Using PBE in VASP, I searched 9 films that contain nickel for a maximum atomic spin moment of 0.8 μB, within 0.1 μB, one calculation at a time. For each candidate, the density of states near the Fermi level is known from earlier calculations. Here are the values.

| candidate | crystal structure | film | DOS within 0.2 eV of the Fermi level (states/eV per atom) |
|---|---|---|---|
| HfCo2Ni2As2(001) | – | 8 Å, Co at the surface | 1.0 |
| CoNi2Cu3(110) | Pmmm | 6.2 Å | 0.9 |
| Fe4Ni(010) | Fmmm | 4.0 Å | 1.2 |
| Ni4Pd(10-11) | R-3m | 6.7 Å | 1.7 |
| NiPd(10-10) | P-3m1 | 9.3 Å | 1.6 |
| CoNiPt(100) | Imm2 | 5.3 Å | 1.3 |
| FeNi3B2(110) | Fmm2 | 7.3 Å | 0.8 |
| Mn2Fe2Ni(001) | – | 7 Å, Mn at the surface | 0.9 |
| MnNiAs2(11-20) | – | 7 Å, Mn at the surface | 0.7 |

To pick the next candidate, I leaned on a pattern seen in earlier results for films that contain nickel: where the density of states near the Fermi level is higher, the maximum atomic spin moment is mostly smaller.

I began with CoNi2Cu3(110) and got 1.8 μB.

The value is too high, so the next candidate has a higher density of states near the Fermi level: CoNiPt(100), at 1.3 states/eV per atom, giving 2.1 μB.

The rule of thumb failed for CoNiPt(100), whose result moved away from the target. So the density of states near the Fermi level is only part of the picture, and I continued. Since the value is too high, I chose Ni4Pd(10-11), with a density of states near the Fermi level of 1.7 states/eV per atom, which is higher. The result is 0.8 μB.

That value is what I was looking for, so the search ends with this crystal.